# Screening of crystals of space group P6_3/mmc that contain molybdenum for a target formation energy

Target: a formation energy of -0.2456 eV/atom, within 0.0200 eV/atom. Candidates: 8 crystals of space group P6_3/mmc that contain molybdenum. Method: PBE in the unnamed plane-wave code, one candidate per run. Values of mean nearest-neighbour distance for each candidate, from earlier calculations, are listed below.

\begin{tabular}{lr}
\hline
candidate & mean nearest-neighbour distance (Å) \\
\hline
Ir3Mo & 2.724 \\
MoN & 2.165 \\
Co3Mo & 2.497 \\
WMoN2 & 2.177 \\
Rh3Mo & 2.698 \\
TiMoN2 & 2.154 \\
VMoN2 & 2.094 \\
NiMoP2 & 2.348 \\
\hline
\end{tabular}

Among crystals of space group P6_3/mmc that contain molybdenum, a larger mean nearest-neighbour distance has mostly been found together with a higher formation energy in earlier results. This trend is used to select candidates.

1. Starting with MoN, the result is -0.3885 eV/atom.
2. Since the value is below the target, NiMoP2 is chosen next for its larger mean nearest-neighbour distance of 2.348 Å. It yields -0.6029 eV/atom.
3. With NiMoP2 the deviation increased, against the expected trend. The mean nearest-neighbour distance alone does not account for the result, so further runs follow. Since the value is below the target, Rh3Mo is chosen next for its larger mean nearest-neighbour distance of 2.698 Å. It yields -0.2588 eV/atom.

This meets the target of -0.2456 eV/atom, so the search ends with this crystal after three runs.